At which biaxial strain in the (001) plane does the density of Na3AsSe3 (P2_13) come to 3.75 g/cm³, within 0.01 g/cm³? Calculations with PBEsol in VASP answer this. Only the settings -2.4, -1.2, 0, +1.2 and +2.4 % can be used for the calculations.

A first run at 0 % gives 3.70 g/cm³. With the result too low, the choice of the next setting follows from the fact that stretching a crystal usually lowers its density. Running -2.4 % gives 3.81 g/cm³.

A straight line through the last two runs reaches the target at about -1.1 %. The nearest available setting is -1.2 %, which gives 3.75 g/cm³. This is within the tolerance, so the search ends here after three runs.